Which of 15 crystals of space group R32 has a density of 1.84 g/cm³, within 0.30 g/cm³? The density is calculated for one candidate at a time with SevenNet-l3i5 in SevenNet. For every candidate, the mean atomic mass is known in advance:

| candidate | mean atomic mass (u) |
|---|---|
| CoSnO3 | 45 |
| LaYO3 | 55 |
| SrTiGa2O6 | 37 |
| Mo3As2P | 78 |
| Cu5As | 65 |
| SrAl2B2O7 | 23 |
| HgGeO3 | 64 |
| Ni6BiSb5 | 97 |
| LaIn2BO6 | 48 |
| Al3S2 | 29 |
| RbHg2BO3F2 | 65 |
| AlGa3O6 | 33 |
| KMg2BO3F2 | 21 |
| HfCdO3 | 68 |
| SrTi2SnO6 | 40 |

For crystals of space group R32, previous calculations show a trend: the mean atomic mass and the density mostly rise together. A higher mean atomic mass therefore suggests a higher density. For CoSnO3, calculated first, the result is 6.34 g/cm³. Too high. The next candidate should have a lower mean atomic mass, so we take KMg2BO3F2 (21 u). Its result is 1.96 g/cm³. The result for KMg2BO3F2, 1.96 g/cm³, meets the target of 1.84 g/cm³ after two runs.